## Searching crystals of three elements for a given effective electron mass

This search runs through 10 crystals of three elements one by one. It stops at an effective electron mass of 0.383 mₑ, within 0.010 mₑ. All calculations use PBE in Quantum ESPRESSO 7.5. Known values of the band gap, from earlier calculations, are as follows:

| candidate | structure | band gap (eV) |
|---|---|---|
| Lu2InN3 | Immm | 1.5 |
| LiBiO2 | R-3m | 1.2 |
| ZrTiO4 | P4/nbm | 2.9 |
| CaAs2O6 | P-31m | 3.2 |
| Sc3InN4 | Cmmm | 0.8 |
| Rb4Br3Cl | Pm-3m | 4.3 |
| CaMg2N2 | P-3m1 | 2.0 |
| K2BrCl | P4mm | 4.0 |
| Al6GaSb7 | R3m | 0.6 |
| LiBiO3 | R-3 | 1.2 |

Earlier results for crystals of three elements show a trend. Those with a larger band gap mostly have a larger effective electron mass. This guides the choice.

The opening candidate, Al6GaSb7, yields 0.064 mₑ. That is too low. The next candidate has a larger band gap: LiBiO2, at 1.2 eV. It gives 0.377 mₑ. This crystal meets the target of 0.383 mₑ. The search stops.